At which biaxial strain in the (111) plane does the band gap of Li2O (antifluorite) come to 7.27 eV? The tolerance is 0.01 eV. Runs are done with G0W0@PBEsol in VASP. Before these calculations, the geometries were relaxed with PBEsol. Calculations can be done for -1.2, 0, +1.2 and +2.4 % and for no other settings.

Starting point: 0 %. Result: 7.38 eV. Above target. With one point the trend is unknown, so −1.2 % is tried next. Result: 7.40 eV. The last step went the wrong way. The next run is at +2.4 %, on the other side. It gives 7.19 eV. By a straight line through the last two results, the target lies near +1.0 %. +1.2 % is the closest setting available. It yields 7.27 eV. The target was 7.27 eV. This result is within the tolerance. No further runs are needed.